We go through 14 crystals of space group P-3m1 that contain nitrogen one at a time, computing the longitudinal speed of sound with MACE-MPA-0 in MACE 0.3.16, until one lands within 0.09 km/s of 6.90 km/s. Each candidate comes with a known mean atomic mass, as follows:

```
candidate   mean atomic mass (u)
ZrHf2C2N                   81.04
Zr4Nb2CN5                  52.73
WMo3N4                     65.96
CrMo2N3                    47.65
Zr3HfRu2N6                 61.53
Hf3C2N                     95.58
ZrHf3Nb2N6                 74.71
YIn2N3                     60.09
Sc5InN6                    35.30
Zr3HfCr2N6                 53.35
Ti2MoN3                    38.95
WMoN2                      76.95
ZrTaN2                     75.05
Zr2HfN3                    67.16
```

The choice follows a trend from earlier results: in crystals of space group P-3m1 that contain nitrogen, the mean atomic mass and longitudinal speed of sound mostly move in opposite directions, so a higher mean atomic mass points to a lower longitudinal speed of sound.

1. We begin the search at ZrTaN2, which yields 6.53 km/s.
2. Too low. We pick Zr2HfN3 with a lower mean atomic mass of 67.16 u and obtain 6.82 km/s.

This crystal is the one the search looks for, so it stops here.